At which pressure does the change in volume per atom of HfSi3GeSnN8 (Pm) reach -3.9 %, within 0.2 %? We answer this with calculations using PBE in VASP 6.6.1. Runs are available at 1.5, 3, 4.5 and 6 GPa and at no other settings.

The first run, at 4.5 GPa, gives -3.3 %. The value is above the target, but a single run does not show the direction. A second run at 6 GPa gives -4.3 %. This search does not succeed. The neighbouring settings 4.5 GPa and 6 GPa give results on either side of the target of -3.9 %, but both are outside the tolerance. The closer result belongs to 6 GPa, at -4.3 %. Joining the two results with a straight line, we would expect the target at about 5.4 GPa.